For AlInCdO4 (R3m), we are looking for the biaxial strain in the (0001) plane that gives a volume per atom of 12.950 Å³ within 0.020 Å³. Each run is a SevenNet-l3i5 calculation in SevenNet. We can carry out the calculations at -0.75, 0, +0.75 and +1.5 %, and at no other settings.

The first run, at 0 %, gives 12.726 Å³. So far the result is too low. Since stretching a crystal usually gives it more volume, we moved to +1.5 % next, and that gave 12.943 Å³. That does it. At +1.5 % the result is 12.943 Å³, which meets the target of 12.950 Å³, after two runs in total.